## Identification of a crystal of prescribed minimum optical phonon frequency among crystals of space group Pm-3m

Among 11 crystals of space group Pm-3m, a crystal with a minimum optical phonon frequency of 27.71 cm⁻¹ (tolerance 6.00 cm⁻¹) is sought. Candidates are calculated one after the other with HSE06 using the unnamed plane-wave code. Values of the bulk modulus are available for all candidates from earlier calculations. They are set out in the following table.

<table>
<tr><th>candidate</th><th>bulk modulus (GPa)</th></tr>
<tr><td>Al3InSe4</td><td>62.5</td></tr>
<tr><td>NbV3C4</td><td>334.8</td></tr>
<tr><td>MgSc3O</td><td>90.9</td></tr>
<tr><td>Ba3GaO</td><td>34.1</td></tr>
<tr><td>TaV3C4</td><td>339.7</td></tr>
<tr><td>Y3ScO</td><td>66.0</td></tr>
<tr><td>CoPd3Si8</td><td>154.9</td></tr>
<tr><td>Y3ZnN</td><td>85.5</td></tr>
<tr><td>La3YO</td><td>52.9</td></tr>
<tr><td>HfIn3N4</td><td>185.6</td></tr>
<tr><td>Y3InO</td><td>85.6</td></tr>
</table>

Earlier results for crystals of space group Pm-3m show that a higher bulk modulus mostly goes with a higher minimum optical phonon frequency. This is used to guide the choice of candidates.

The first crystal calculated is Y3InO, with a minimum optical phonon frequency of 113.59 cm⁻¹. As the value lies above the target, Ba3GaO is selected, having a lower bulk modulus of 34.1 GPa. It gives 31.48 cm⁻¹. The crystal looked for is thus identified, its result matching the target of 27.71 cm⁻¹.